Which of the crystals of space group R-3 has the wanted band gap

This entry searches 15 crystals of space group R-3 for one with a band gap of 5.606 eV, within 0.200 eV. Each candidate is calculated in turn with LDA in SIESTA 5.4.2. The crystal structures were relaxed with PBEsol before these calculations.

To guide the choice, the mean atomic mass is known for all candidates:

| candidate | mean atomic mass (u) |
|---|---|
| Al2O3 | 20.4 |
| CdMoF6 | 40.3 |
| GaInO3 | 46.5 |
| NiMo6S8 | 59.4 |
| ScInO3 | 41.6 |
| In6WO12 | 56.0 |
| ScGaO3 | 32.5 |
| TiZnO3 | 32.2 |
| Mo6SnS8 | 63.4 |
| BaSc2FeO6 | 37.9 |
| Ba2TaBiO6 | 76.1 |
| Li2TaNbO6 | 38.4 |
| Zr3Nb3Hg2 | 119.2 |
| NbVIn2O6 | 46.9 |
| MnBO3 | 22.7 |

Earlier results for crystals of space group R-3 show that those with a higher mean atomic mass mostly have a smaller band gap, which helps guide the choice.

The first candidate is CdMoF6, and its band gap comes out as 0.000 eV. That is below the target. Next comes Al2O3, with a lower mean atomic mass of 20.4 u, and it gives 5.715 eV. The result falls within the tolerance, so this crystal is the answer and no more candidates need checking.